The question is which of 11 crystals of three elements has a volume per atom of 11.754 Å³, within 0.800 Å³. I calculated the volume per atom for one candidate at a time, with optB88-vdW in VASP. For all candidates, the mean atomic mass is known beforehand:

```
candidate	structure	mean atomic mass (u)
HfAlNi2	Heusler	81
ZrMoN2	P312	54
LiInAg2	Heusler	84
AlB2N3	Cmc2_1	15
Pb2TeS	P4/mmm	144
Sb2TeSe2	R-3m	106
LiAlAg2	Heusler	62
GeSb2Te4	R-3m	118
ZrSeO	P2_13	62
Fe2NiPt	P2/m	91
MoSi2C3	P3m1	31
```

Among crystals of three elements, a higher mean atomic mass mostly goes with a larger volume per atom. That is what earlier results show. It guided my choice here.

1. LiAlAg2 came first. Its volume per atom is 15.821 Å³.
2. That is too high. So the next candidate has a lower mean atomic mass: ZrMoN2, at 54 u. It gives 11.205 Å³.

That matches the target of 11.754 Å³. The search ends with this crystal, after two runs.